Question: which of 15 crystals that contain carbon has a formation energy of -0.641 eV/atom, within 0.070 eV/atom? We calculate the formation energy with PBEsol in VASP, one candidate at a time.

Known volumes per atom of the candidates, from earlier calculations:

| candidate | volume per atom (Å³) |
|---|---|
| SiSnPbC (P3m1) | 20.870 |
| Lu6ZnInC2 (P4/mmm) | 20.812 |
| TiVCN (R3m) | 9.076 |
| Ta2Nb3C2N3 (Amm2) | 10.884 |
| ZrNb3WC5 (R3m) | 11.145 |
| Ta2GaC (P6_3/mmc) | 14.003 |
| Cu2CN2 (I4/mmm) | 11.894 |
| BC2N (P222_1) | 5.834 |
| SiSn2C2 (R3m) | 16.779 |
| TaVCN (P-6) | 10.486 |
| Ti2CN4 (P-3m1) | 10.339 |
| Ti4WC2N3 (R3m) | 9.649 |
| Hf4Sb4C (I4/mmm) | 29.107 |
| TiVC2 (P4/mmm) | 9.283 |
| TaAlC2 (P3m1) | 11.869 |

Among crystals that contain carbon, a larger volume per atom has mostly gone with a higher formation energy in earlier results, so the search uses that. Starting with Ti2CN4, we get a formation energy of -0.971 eV/atom. The value falls short. A larger volume per atom should help, so Ta2GaC, at 14.003 Å³. It gives -0.580 eV/atom. This is the crystal that was sought, with a value matching -0.641 eV/atom.